Screening crystals of space group I-42m that contain oxygen for a given volume per atom

The aim is to find, among 11 crystals of space group I-42m that contain oxygen, one with a volume per atom of 13.78 Å³ (tolerance 0.10 Å³). Each candidate is calculated in turn with MACE-MPA-0 in MACE 0.3.16. Known values of the mean atomic mass for the candidates:

```
candidate  mean atomic mass (u)
Zr2HfNbO8                  48.5
BaZr2SnO6                  53.4
Zr3HfO8                    48.3
SrNb2PbO6                  57.7
GeSn3O8                    46.4
ScTi2AgO6                  34.5
NaLaTi2O6                  35.4
ScTi2AuO6                  43.4
ZrHf2TiO8                  52.0
ScTi2CuO6                  30.0
KGe2BiO6                   48.9
```

Following earlier results for crystals of space group I-42m that contain oxygen, in which a higher mean atomic mass mostly came with a larger volume per atom, the choice is made accordingly. The search begins with ScTi2CuO6, at 10.82 Å³. Below the target, hence ZrHf2TiO8 next, whose mean atomic mass of 52.0 u is higher. Result: 11.22 Å³. Since the value is too low, we pick SrNb2PbO6 with its higher mean atomic mass (57.7 u) and obtain 13.72 Å³. That is within tolerance. This crystal is the one looked for, and the search ends.